Setting the biaxial strain in the (0001) plane to reach a chosen density in Li6ZnCd (R-3m)

For Li6ZnCd (R-3m), we search for the biaxial strain in the (0001) plane that brings the density to 2.880 g/cm³. A result within 0.008 g/cm³ counts as a match. The method is PBEsol, and the program is SIESTA. Only the following settings are possible for the runs: -3.6, -2.4, -1.2 and 0 %.

The first run is at 0 %. It gives 2.831 g/cm³. The value so far is too low. We know that stretching a crystal usually lowers its density. So the next run used -2.4 %. It gave 2.933 g/cm³. A straight line through the last two runs reaches the target at about -1.2 %. The nearest setting we can use is -1.2 %. It gives 2.880 g/cm³. This is within the tolerance, and the search is finished.